The task is to find the share of N replaced by P at which LaN (rock salt) has a volume per atom of 20.792 Å³. A result within 0.400 Å³ counts. We use PET-OMAD-S in UPET. The available settings are 0, 25, 50, 75 and 100 %. No values in between can be computed here.

We start at 0 %. The result is 18.471 Å³. We started at the extreme setting. The value was too low. So we can only move in one direction, and 50 % comes next. It gives 22.951 Å³. Fit a straight line to the last two points. The target falls at roughly 26 %. So we run at 25 %, the nearest setting. We get 20.773 Å³. This is within the tolerance, and the search ends. In total we made three runs.